Searching among crystals that contain niobium for a given density

We look for a density of 7.12 g/cm³, within 0.20 g/cm³, among 10 crystals that contain niobium. The candidates are calculated one after the other with r2SCAN, run in the unnamed code. The table below gives the mean atomic mass of each candidate, which is known in advance.

```
candidate        structure  mean atomic mass (u)
ZrNbB4                Pmmm                  37.9
Ba3Sr2Ta2Nb2O15       P3m1                  57.3
NbRh                P4/mmm                  97.9
NbMoN2               P-6m2                  54.2
Ti2NbVN4              Cmmm                  37.0
Zr2Ta3NbN6           P-6m2                  75.2
Nb2V2SiGe             P4mm                  64.7
Nb4Se3S              P-6m2                  80.1
HfNbC2            I4_1/amd                  73.9
Li2TiNb             P4/mmm                  38.7
```

In earlier results for crystals that contain niobium, crystals with a higher mean atomic mass mostly show a higher density. The choice of candidate follows this trend.

1. Our first calculation is for Zr2Ta3NbN6. The density is 11.33 g/cm³.
2. We are above the target, so the next crystal should have a lower mean atomic mass. Ti2NbVN4 fits, with 37.0 u, and gives 6.40 g/cm³.
3. A straight line through the last two results puts the target at a mean atomic mass of about 42.6 u. Of the crystals left, Li2TiNb comes nearest, with 38.7 u. It gives 4.17 g/cm³.
4. This is a setback. Li2TiNb lands further from the target, contrary to the rule of thumb, which shows that the mean atomic mass is not the only factor. We keep searching. We are below the target, so the next crystal should have a higher mean atomic mass. Nb2V2SiGe fits, with 64.7 u, and gives 7.17 g/cm³.

That is close enough to 7.12 g/cm³, and the search ends with this crystal.